The aim was to identify the share of Zr replaced by Al at which Zr (fcc) has a mean nearest-neighbour distance of 2.86 Å, within 0.02 Å. To this end, PBE calculations were carried out with Quantum ESPRESSO 7.5. The available settings are restricted to 0, 25, 50, 75 and 100 %.

A value of 2.99 Å resulted from the initial run at 50 %.

A second run at 75 % was made to determine the direction, since the first value was too high. It yielded 2.90 Å.

A further step in the same direction was taken to 100 %, because the previous one had fallen short. This gave 2.85 Å.

With this value, the target is reproduced within the tolerance, and the search was terminated.